## Selecting crystals of three elements by maximum zone-centre phonon frequency without LO shift

This entry seeks, among 14 crystals of three elements, one with a maximum zone-centre phonon frequency without LO shift of 253.2 cm⁻¹, within 20.0 cm⁻¹. The maximum zone-centre phonon frequency without LO shift is calculated for one candidate at a time with HSE06 in the unnamed plane-wave code.

The table lists the candidates with their known mean atomic masses.

| candidate | structure | mean atomic mass (u) |
|---|---|---|
| AlGa2Co2 | P-3m1 | 56.86 |
| MgSiO3 | Cmcm | 20.08 |
| Y3Mg2Sn | P-3m1 | 72.34 |
| Zr2GaC | P6_3/mmc | 66.05 |
| NbAl10W | P312 | 45.55 |
| GePbP2 | I-42d | 85.44 |
| Rh2WMo | P4/mmm | 121.40 |
| LuVO4 | I4_1/amd | 48.32 |
| AlCuO2 | P6_3/mmc | 30.63 |
| Ba2MgS3 | P-3m1 | 65.86 |
| Sr2SiO4 | I4/mmm | 38.19 |
| GeSnS4 | I-4 | 53.26 |
| LaLuO3 | Pnma | 72.38 |
| SiPb2O4 | I4/mmm | 72.35 |

Earlier results for crystals of three elements show that those with a higher mean atomic mass mostly have a lower maximum zone-centre phonon frequency without LO shift. This guides the choice among the candidates.

The first candidate is AlGa2Co2, with a maximum zone-centre phonon frequency without LO shift of 375.0 cm⁻¹. With the result too high, Y3Mg2Sn is chosen for its higher mean atomic mass of 72.34 u. It returns 246.1 cm⁻¹. That value meets the target of 253.2 cm⁻¹, so this crystal is the one looked for.